## Finding the pressure that gives SiHCl2 (P2_1/c) a chosen lattice parameter c

Our task is to find the pressure that brings the lattice parameter c of SiHCl2 (P2_1/c) to 7.57 Å, within 0.03 Å. Each trial is a calculation with rVV10, run in the unnamed code. The choice is restricted. Runs are possible at 0, 2, 4 and 6 GPa, and not at values in between.

Our first run is at 0 GPa. It yields 8.20 Å. Here the result is too high. Since pressure usually shortens the lattice parameters, we can tell where to look rather than guess. The next run uses 2 GPa, and it yields 7.84 Å.

Drawing a straight line through the last two results, we expect the target near 3.5 GPa. We run at 4 GPa, the closest setting available, and obtain 7.63 Å. The change helped, yet the target is still ahead. The next run, at 6 GPa, yields 7.48 Å. No setting gives a result within the tolerance. The target, 7.57 Å, lies between the results for the neighbours 4 GPa and 6 GPa. The closer of these is 4 GPa, at 7.63 Å. If we interpolate linearly, the target would be reached at about 4.8 GPa.